Our goal is a band gap of 2.56 eV, within 0.10 eV, and the candidates are 13 crystals of space group Cc. Each is calculated separately with r2SCAN using VASP. Each candidate's mean nearest-neighbour distance is available from earlier calculations, and the table that follows sets these values side by side.

```json
[
  {"candidate": "Na3BSe2S", "mean nearest-neighbour distance (Å)": 2.31},
  {"candidate": "AlGaTeSeS", "mean nearest-neighbour distance (Å)": 2.38},
  {"candidate": "TiSiO4", "mean nearest-neighbour distance (Å)": 1.65},
  {"candidate": "AgHgPS3", "mean nearest-neighbour distance (Å)": 2.24},
  {"candidate": "SiGeSnO6", "mean nearest-neighbour distance (Å)": 1.72},
  {"candidate": "AgHgBiS3", "mean nearest-neighbour distance (Å)": 2.48},
  {"candidate": "AgHgSbS3", "mean nearest-neighbour distance (Å)": 2.44},
  {"candidate": "AgHgAsS3", "mean nearest-neighbour distance (Å)": 2.34},
  {"candidate": "AlIn2P3", "mean nearest-neighbour distance (Å)": 2.42},
  {"candidate": "TiSnO4", "mean nearest-neighbour distance (Å)": 1.83},
  {"candidate": "SiGeSnS6", "mean nearest-neighbour distance (Å)": 2.19},
  {"candidate": "AlAgSeS", "mean nearest-neighbour distance (Å)": 2.36},
  {"candidate": "Mg2HfGeO6", "mean nearest-neighbour distance (Å)": 1.86}
]
```

For crystals of space group Cc, earlier results suggest that the mean nearest-neighbour distance and the band gap tend to move in opposite directions: a larger mean nearest-neighbour distance mostly comes with a smaller band gap. This guides the choice of candidates. The first candidate is AlGaTeSeS, and its band gap comes out as 2.27 eV. Because the last value is too low, the next candidate should have a smaller mean nearest-neighbour distance. Na3BSe2S, at 2.31 Å, is chosen and yields 2.63 eV. This crystal is therefore the one the search was looking for.